Search for the strain along [001] under uniaxial stress that brings the mean nearest-neighbour distance of Mg4Se3S (Pm) to 2.4993 Å, within 0.0005 Å, using PBEsol calculations in VASP 6.6.1. Only -3.6, -2.4, -1.2 and 0 % can be run, and nothing else is available.

Starting at 0 % gives 2.5091 Å. As the value is too high and stretching a crystal usually moves its atoms apart, the search moves to −2.4 %. This gives 2.5027 Å. The last two runs, joined by a straight line, meet the target at roughly −3.7 %. Using −3.6 %, the nearest available, gives 2.4995 Å. This is close enough to 2.4993 Å, so the search ends here, after three runs.